**Reaching a target in-plane stress in Mg3MnO4 (Pm-3m) by adjusting the biaxial strain in the (001) plane**

The target is an in-plane stress of 2.7 GPa for Mg3MnO4 (Pm-3m), with a tolerance of 0.5 GPa. Runs with PET-OMat-S in UPET 0.3.1 are made at different values of the biaxial strain in the (001) plane until it is met. No settings other than -2, -1, +1 and +2 % can be run.

At −1 %, the first calculation gives −2.8 GPa. So far the value is too low. The relevant fact is that more stretching needs more tensile stress. Accordingly, +2 % is tried next. Its result is 4.6 GPa. A straight line through the last two runs reaches the target at about +1.2 %. The nearest available setting is +1 %, which gives 2.5 GPa. The target of 2.7 GPa is thus met within the tolerance. The search ends after three runs.